The task is to find the biaxial strain in the (0001) plane that gives CrB2 (P6/mmm) a density of 5.295 g/cm³, to within 0.010 g/cm³. The runs use PET-OMat-S in UPET. Calculations are available only at the following settings: -1.5, 0, +1.5 and +3 %.

We start at 0 % and obtain 5.393 g/cm³.

So far the result is too high. It is known that stretching a crystal usually lowers its density. The search therefore continues with +3 % and obtains 5.202 g/cm³.

The linear estimate from the last two runs is about +1.5 %. We take +1.5 %, the nearest setting available, and obtain 5.299 g/cm³.

That falls within the tolerance, which ends the search. It took three runs in total.